Goal: find which of 8 crystals that contain hafnium has a minimum direct gap of 4.103 eV, within 0.090 eV. We calculate the minimum direct gap one candidate at a time with PW91 in Quantum ESPRESSO. For a start, here is the volume per atom of each candidate from earlier calculations.

| candidate | volume per atom (Å³) |
|---|---|
| HfO2 (P4_2/nmc) | 11.3 |
| HfC (zinc blende) | 16.2 |
| ZrHfO4 (P-4m2) | 11.4 |
| HfO2 (P2_1/c) | 11.7 |
| CaHfO3 (cubic perovskite) | 13.8 |
| HfO2 (rutile) | 12.7 |
| HfO2 (P4_2/mnm) | 12.8 |
| Hf3N4 (I-43d) | 15.6 |

Earlier work on crystals that contain hafnium suggests a rule of thumb: where the volume per atom is larger, the minimum direct gap is mostly smaller. We follow it here. We started with HfC. Its minimum direct gap comes out at 0.324 eV. That falls short. Trying a smaller volume per atom with ZrHfO4 (11.4 Å³) gives 4.347 eV. Drawing a straight line through the two latest points suggests a volume per atom near 11.7 Å³. So next is HfO2 (P2_1/c) (11.7 Å³): 4.163 eV. So this crystal is the one the search was after. Done after three runs.